# Selecting one of the crystals of space group R-3m that contain oxygen by its band gap

Among 12 crystals of space group R-3m that contain oxygen, one was sought whose band gap came to 2.217 eV, to within 0.200 eV. The candidates were calculated one by one with PBE0@PBE, using GPAW 26.7.0. Before these calculations, the structures had been relaxed with a different method, PBEsol. For every candidate, the mean atomic mass had been known beforehand. The values are given below.

```
candidate	mean atomic mass (u)
RbKSn2O3	58.57
Ca3P2O8	23.86
NaTlO2	64.84
Zn2Al3GaO8	29.24
KNaI2O8	36.99
CsNaI2O8	44.81
Mg3ZnSn2O8	35.98
Zn2Al3InO8	32.47
LiLuO2	53.48
NaAlO2	20.49
MgZnO2	30.42
Rb2Sn2O3	65.19
```

Among crystals of space group R-3m that contain oxygen, a higher mean atomic mass had mostly gone with a smaller band gap in earlier results. The choice of candidates followed this trend.

A first calculation, for Ca3P2O8, gave a band gap of 8.364 eV. As the value was above the target, Rb2Sn2O3 was calculated next, having a higher mean atomic mass, 65.19 u. It gave 2.340 eV. The crystal examined last was accordingly the one being looked for.